## Adjusting the maximum zone-centre vibration frequency of AlAgO2 (R-3m) by share of Al replaced by Ga

This section follows a search for the share of Al replaced by Ga at which the maximum zone-centre vibration frequency of AlAgO2 (R-3m) equals 712 cm⁻¹ within 2 cm⁻¹, using r2SCAN in the unnamed code. The calculations can only be run at the following settings: 0, 33.3, 66.7 and 100 %.

We start at 100 % and obtain 670 cm⁻¹. Since the first run, made at the end of the range, gave a value that was too low, every setting that could raise it lies on the same side. We take 33.3 % next and find 698 cm⁻¹. The last step went the right way but not far enough, so the next run is at 0 %, further on. It gives 712 cm⁻¹. This agrees with the target within the tolerance, which concludes the search.